Determination of the biaxial strain in the (001) plane at which Pt4PbBi2Sb (Pmm2) attains a specified density

This entry determines, by calculations with SevenNet-l3i5 in SevenNet, the biaxial strain in the (001) plane that brings the density of Pt4PbBi2Sb (Pmm2) to 13.913 g/cm³ within 0.020 g/cm³. Calculations are available at the following settings only: -1.5, 0, +1.5 and +3 %.

The search begins at 0 %, which gives 13.774 g/cm³. It is known that stretching a crystal usually lowers its density. With the current value too low, the appropriate next setting is therefore −1.5 %, giving 13.924 g/cm³. This falls within the tolerance of the target, so the search ends. Exactly 13.913 g/cm³ would correspond, on interpolation between the runs, to about −1.39 %.